CaF2 (fluorite): the share of Ca replaced by Mg that gives a mean nearest-neighbour distance of 2.34 Å within 0.01 Å is sought. Each run uses PBEsol in Quantum ESPRESSO. Runs are possible only at 0, 25, 50, 75 and 100 %.

The first calculation, at 50 %, returns 2.21 Å. Result too low, direction unknown. At 25 %: 2.24 Å. Still short of the target. Further on, at 0 %: 2.34 Å. The target is met within tolerance after three runs. No further runs.